At what biaxial strain in the (001) plane does the band gap of Ta3NbN4O4 (Cm) come to 3.371 eV, within 0.006 eV? Calculations with HSE06@PBE in GPAW answer this. All calculations start from crystal structures relaxed with r2SCAN. The available settings are limited to 0, +1, +2 and +3 %.

The first calculation is done at 0 %. It comes out at 3.391 eV. The value from the first run, made at one end of the range of settings, is too high. The remaining candidates all lie on one side of it. Taking +2 % next, we get 3.326 eV.

From a straight line through the previous two runs, the estimate is about +0.6 %. The next run is at +1 %, as near to it as we can get, giving 3.368 eV. This lies within the tolerance around the target of 3.371 eV, and the search stops after three runs.